Among 16 films with (110) faces, a crystal with a surface energy of 0.87 J/m² within 0.10 J/m² is sought. The surface energy is calculated for one candidate at a time, with PBEsol in VASP.

Listed below is the mean nearest-neighbour distance of every candidate, as known from earlier calculations.

```
candidate       crystal structure    film  mean nearest-neighbour distance (Å)
YZnPt(110)                   I4mm  12.4 Å                                2.725
NiIrSiGe(110)                Pmm2   4.5 Å                                2.385
NaBi(110)                  P4/mmm  14.4 Å                                3.265
TaC(110)              zinc blende   6.8 Å                                2.023
Fe2CoAu(110)                 Pmmm   8.5 Å                                2.457
InRh(110)               CsCl type  11.3 Å                                2.716
LiPd(110)               CsCl type   6.2 Å                                2.497
CdS(110)                rock salt   5.7 Å                                2.655
CoNiPt(110)                  I4mm   3.7 Å                                2.367
CsCl(110)               CsCl type  14.4 Å                                3.489
Sb2AsS2(110)                 C2/m   3.7 Å                                2.443
VCoSi(110)           half-Heusler   9.5 Å                                2.264
Fe3CoNiPt(110)               P4mm   7.5 Å                                2.414
GaAgO2(110)                 I-42d   5.4 Å                                1.881
MnCo(110)               CsCl type   9.9 Å                                2.376
MgCdSe2(110)                I-42d   8.5 Å                                2.545
```

Earlier results for films with (110) faces show that those with a larger mean nearest-neighbour distance mostly have a lower surface energy. For films with (110) faces, this is used to guide the choice.

The surface energy of VCoSi(110), taken first, comes out as 2.99 J/m². As the last value lies above the target, NaBi(110), with a larger mean nearest-neighbour distance of 3.265 Å, follows. It yields 0.35 J/m². As the last value lies below the target, YZnPt(110), with a smaller mean nearest-neighbour distance of 2.725 Å, follows. It yields 0.96 J/m². The crystal sought is thereby found, and no further candidates are examined.